This search determined the biaxial strain in the (110) plane at which the mean nearest-neighbour distance of Cd3Hg2Se5 (I-4m2) equalled 2.6753 Å within 0.0009 Å, using PET-OMat-S in UPET 0.3.1. Only the settings -3.6, -2.4, -1.2 and 0 % were open to calculation.

The search began at 0 %, where the calculation gave 2.6943 Å.

The result up to this point was too high. Because stretching a crystal usually moves its atoms apart, the setting was changed to -2.4 %. This gave 2.6816 Å.

From the last two runs, a linear estimate placed the target at roughly -3.6 %. The nearest setting available was -3.6 %, which gave 2.6756 Å.

With this value inside the tolerance, the search was complete after three runs.